Using PBEsol in VASP, we searched for the share of In replaced by Al at which the bulk modulus of InAs (zinc blende) came to 72.5 GPa, within 0.8 GPa. We were able to run the calculations at 0, 25, 50, 75 and 100 % and at no other settings.

The search began at 25 %, with a result of 60.0 GPa. The value was below the target. Since one run could not show the direction, a second run was made at 75 %, which gave 68.1 GPa. The last step had not gone far enough, although the direction was correct. The next run, at 100 %, gave 72.4 GPa. As this was close enough to 72.5 GPa, the search was finished.